We seek, among 8 crystals that contain sodium, one whose effective hole mass is 0.63 mₑ within 0.05 mₑ, calculating the effective hole mass of one candidate at a time with PBE+D4 in CP2K 2026.2. The crystal structures were relaxed beforehand with PBEsol. Earlier calculations give the following values of minimum direct gap for the candidates.

```
candidate           minimum direct gap (eV)
NaCuCl2 (Amm2)                         1.03
NaLiSe2 (P6_3/mmc)                     0.51
RbNaLi2O2 (Pmn2_1)                     1.70
Na7LiO4 (C2/m)                         1.35
NaAgCl2 (Amm2)                         2.16
Na3As2PI2 (Fmm2)                       1.14
Na3As2PBr2 (Fmm2)                      0.85
KNaH2O2 (Pm)                           2.94
```

The choice is guided by earlier results for crystals that contain sodium, in which those with a larger minimum direct gap mostly also have a larger effective hole mass.

For RbNaLi2O2, the first candidate, the effective hole mass is 1.88 mₑ.

Since the last result is too high, the next candidate has a smaller minimum direct gap: NaLiSe2, at 0.51 eV, giving 0.65 mₑ.

The target is 0.63 mₑ, and this crystal meets it. Total: two runs.